Using VASP with PBEsol, we search for the biaxial strain in the (001) plane at which ScGe2SbTe2 (P4mm) has a mean nearest-neighbour distance of 2.903 Å, to within 0.001 Å. Runs can be done at -1, -0.5, 0, +0.5 and +1 %, but not at any setting in between or beyond.

A first calculation at 0 % yields 2.899 Å.
The value we have is too low, and we know that stretching a crystal usually moves its atoms apart. That points us to +0.5 %. This run gives 2.903 Å.
That falls close enough to 2.903 Å, and the search is done.